The formation energy of crystals that contain aluminium and the choice of a crystal

Which of 11 crystals that contain aluminium reaches a formation energy of −2.188 eV/atom, within 0.080 eV/atom, is settled by calculation. With PBEsol in VASP, the candidates are treated one at a time. The table below lists the mean nearest-neighbour distance of each candidate, as known from earlier calculations.

| candidate | mean nearest-neighbour distance (Å) |
|---|---|
| AlGa7Sb2P6 (Pm) | 2.39 |
| AlGaAsN (Pmc2_1) | 2.07 |
| AlGa2In2As4P (Cm) | 2.46 |
| TaAlRu2 (P4/mmm) | 2.64 |
| AlSbO3 (R3m) | 1.90 |
| CaTiAl2O6 (P4/mmm) | 1.95 |
| Al5GaAs2N4 (P31m) | 1.99 |
| AlAuTeSe (P4mm) | 2.66 |
| TiAl5WMo (P4/mmm) | 2.74 |
| Mg2ZnAl3Sb3Te3 (Cm) | 2.67 |
| Al3In2As3P2 (Imm2) | 2.46 |

Earlier results for crystals that contain aluminium show that those with a larger mean nearest-neighbour distance mostly have a higher formation energy. This guides the choice of the next candidate.

We begin with AlGa2In2As4P and obtain −0.285 eV/atom.

The result lies above the target. We therefore turn to a crystal with a smaller mean nearest-neighbour distance, namely AlSbO3 (1.90 Å), and obtain −2.195 eV/atom.

The result meets the target of −2.188 eV/atom within the tolerance, and this crystal is the one sought.